### Search over strain along [110] under uniaxial stress for a target band gap in SiO2 (rutile)

The aim here is to find the strain along [110] under uniaxial stress at which SiO2 (rutile) has a band gap of 5.440 eV, within 0.020 eV. The band gap was calculated with LDA in CP2K. Only the settings -1.2, 0, +1.2 and +2.4 % are accessible in these calculations.

We started at 0 %, which gives 5.681 eV. The value is above the target. Since one run alone cannot tell us which way to go, we tried +1.2 % next and obtained 5.563 eV. Fitting a straight line to the last two points gives an estimate of about +2.5 %. The next run is at the nearest available setting, +2.4 %, and gives 5.441 eV. The result falls within the tolerance, which completes the search after three runs.

The following table gives the complete list of runs, kept in the order in which they were done.

```
strain (%)  band gap (eV)
0                   5.681
1.2                 5.563
2.4                 5.441
```